The question here is at which strain along [001] under uniaxial stress the transverse strain of Ta2Nb4AsP5 (Cm) reaches 0.15 %, within 0.03 %. We answer it with PET-MAD-S 1.6 calculations in UPET. Only the following settings are available for runs: -1, -0.5, +0.5 and +1 %.

Running at +0.5 % first, we obtain -0.17 %.

Running -0.5 % next gives 0.14 %. This setting was chosen because the value was too low and a crystal that is stretched in one direction usually shrinks across it. This meets the target within the tolerance. The search took two runs in total.